# Matching a given effective electron mass among crystals that contain indium

Calculations with r2SCAN in GPAW 26.7.0 are used to identify, among 12 crystals that contain indium, a crystal with an effective electron mass of 0.203 mₑ, within 0.020 mₑ. Candidates are taken one at a time. The candidates and their band gaps, taken from earlier calculations, are as follows.

```
candidate        structure  band gap (eV)
YSc2AlInN5            Imm2            1.2
InP            zinc blende            1.0
AlIn2As2P             Imm2            1.1
Sc2AlIn3N6            Amm2            1.7
Sc4AlIn3N8              Pm            1.6
In7As2P5                C2            0.7
YInSi2O7                C2            4.4
ScInCu2O4             P2/m            1.6
Al5InAs5P               Pm            1.5
In2BiSe4            P4/nnc            2.0
Al3GaIn2Sb5As           Cm            0.7
Al2Ga2InAs5             Cm            1.3
```

The choice was guided by a trend found in earlier results for crystals that contain indium: where the band gap is larger, the effective electron mass is mostly larger as well.

The first calculation, for Al2Ga2InAs5, yields an effective electron mass of 0.082 mₑ. The value falls short of the target. The next candidate therefore has a larger band gap: Sc2AlIn3N6, at 1.7 eV, which gives 0.203 mₑ. Its value lies within the tolerance, and it is thus the crystal sought.